This section determines, by LDA calculations in CP2K 2026.2, the pressure for which the volume per atom of Ti3AlN (Pm-3m) is 13.168 Å³, within 0.020 Å³. The setting can take only the values 0, 1.5, 3 and 6 GPa, and no others are available for calculation.

The first run, at 6 GPa, gives 12.889 Å³. At this stage the result was too low. It is known that pressure lowers the volume per atom. Accordingly, the search moved to 1.5 GPa, where the calculated value was 13.179 Å³. As this is within the tolerance of the target value, no further runs were made. The search required two runs.